Among 11 crystals of space group P4/mmm, one with a Young's modulus of 310.4 GPa, within 10.0 GPa, was sought. Candidates were calculated one after another with PET-OMAD-S in UPET 0.3.1. For reference, the candidates' mean nearest-neighbour distances from earlier calculations were as follows.

\begin{tabular}{lr}
\hline
candidate & mean nearest-neighbour distance (Å) \\
\hline
Ti2PtW & 2.70 \\
Cs2AuPBr6 & 2.81 \\
Sr2ScNbO6 & 2.13 \\
Li2GaPb & 2.89 \\
NbAlRu2 & 2.64 \\
Ca2SeS & 2.88 \\
CsSnICl2 & 3.05 \\
Co2RuSi3 & 2.42 \\
MgHgS2 & 2.67 \\
Rb2BrCl & 3.35 \\
TiMoN2 & 2.12 \\
\hline
\end{tabular}

For crystals of space group P4/mmm, earlier results indicated that the Young's modulus was mostly lower when the mean nearest-neighbour distance was larger. Candidates were picked on that basis. The first candidate was CsSnICl2, with a calculated Young's modulus of 23.3 GPa. Since the value fell short of the target, Sr2ScNbO6 was chosen for its smaller mean nearest-neighbour distance of 2.13 Å. Its result was 215.5 GPa. The result lay below the target. The next candidate, TiMoN2, had a smaller mean nearest-neighbour distance (2.12 Å) and gave 308.4 GPa. This crystal met the target, so the search stopped here.